Calculations with HSE06@PBE in GPAW 26.7.0 are used to find the thickness of a film with (100) faces at which the band gap of AlInP2 (P-4m2) is 1.628 eV, within 0.020 eV. Prior to these calculations, all structures were relaxed with r2SCAN. Runs can be performed at 6, 10, 14 and 18 Å and at no other settings.

A first calculation at 14 Å gives 1.673 eV. As the result is too high and its dependence on the setting is not yet known, a second run follows at 18 Å, which yields 1.763 eV.

The value moved away from the target. Reversing direction, the run at 10 Å gives 1.620 eV. Since this is within the tolerance, the search terminates here, having required three runs.